The task is to pick out, from 8 crystals with the zinc-blende structure, a crystal whose minimum direct gap is 4.522 eV within 0.100 eV. Each candidate is calculated in turn with PBE+D3(BJ), using GPAW. These values were computed on structures that had already been relaxed with PBE. Below, each candidate is listed with its mean atomic mass, which was known beforehand.

\begin{tabular}{lr}
\hline
candidate & mean atomic mass (u) \\
\hline
InP & 73 \\
AlSb & 74 \\
ZnTe & 96 \\
BeS & 21 \\
SiC & 20 \\
CdS & 72 \\
BAs & 43 \\
GaN & 42 \\
\hline
\end{tabular}

Earlier results for crystals with the zinc-blende structure show that those with a higher mean atomic mass mostly have a smaller minimum direct gap, so I used that to guide the choice.

1. The first candidate was GaN, with a minimum direct gap of 1.652 eV.
2. That is too low, so the next candidate has a lower mean atomic mass: SiC, with 20 u. It gave 4.528 eV.

That matches the target of 4.522 eV within the tolerance, so this is the crystal I was looking for. It took two runs to find it.